For CuRh2Se4 (spinel), we look for the biaxial strain in the (001) plane that gives a strain normal to the plane of -1.3 % within 0.2 %, using r2SCAN calculations in GPAW. The setup permits runs at -1.6, -0.8, +0.8 and +1.6 %. No intermediate or further settings enter the calculation.

The first run, at -1.6 %, gives 1.7 %. So far the value is too high. We know that a crystal that is stretched in a plane usually gets thinner across it. The next run therefore uses -0.8 % and returns 0.9 %. A straight line through the last two runs reaches the target at about +1.40 %. The nearest available setting is +1.6 %, and it gives -1.7 %. With the target bracketed by -0.8 % and +1.6 %, we test +0.8 % in between and find -0.8 %. Neither +0.8 % nor +1.6 % gives a result within the tolerance, although the target of -1.3 % lies between them and no setting exists in between. The closer of the two is +1.6 % with -1.7 %. Drawing a straight line between both results, we estimate +1.24 %.

The table below lists all runs described above, in the order in which we make them.

| strain (%) | normal strain (%) |
|---|---|
| -1.6 | 1.7 |
| -0.8 | 0.9 |
| 1.6 | -1.7 |
| 0.8 | -0.8 |